The workflow varies the biaxial strain in the (111) plane for CdS (zinc blende). It stops when the calculated volume per atom is within 0.1 Å³ of 26.0 Å³. All runs use r2SCAN in VASP 6.6.1. Only the settings 0, +1, +2 and +3 % are available for runs.

Run one uses 0 %. It yields 25.5 Å³. The current value is too low. It is known that stretching a crystal usually gives it more volume. The search therefore moves to +2 %, which gives 26.0 Å³. This meets the tolerance. The workflow ends the search.